### Strain along [100] under uniaxial stress as a route to a target uniaxial stress in NiCuAg4Sn2 (Pm)

For NiCuAg4Sn2 (Pm), we seek the strain along [100] under uniaxial stress at which the uniaxial stress comes to -0.20 GPa within 0.02 GPa, using r2SCAN calculations in VASP. Calculations are available only at -1, -0.5, +0.5 and +1 %, so the answer must be chosen from these settings.

A first calculation at +1 % yields 0.21 GPa. The value so far is too high. Since more stretching needs more tensile stress, the next run uses +0.5 %, which gives 0.11 GPa.

A straight line through the last two runs reaches the target near -1.05 %. The nearest available setting, -1 %, gives -0.21 GPa. The result is within the tolerance, which ends the search after three runs.